# Pressure needed to reach a target lattice parameter a in NiPdPt2Si4 (Pm)

For NiPdPt2Si4 (Pm), the question is which pressure gives a lattice parameter a of 5.417 Å, within 0.005 Å. Calculations with MACE-MPA-0, run in MACE, are used to answer it. Calculations are available only at the following settings: 0, 4, 8, 12 and 16 GPa.

The search starts at 0 GPa, and the value there is 5.449 Å. Because pressure usually shortens the lattice parameters, a result that is too high tells us which side to search on. The next run uses 4 GPa and gives 5.416 Å. That result is close enough to the target of 5.417 Å, and no further runs are needed.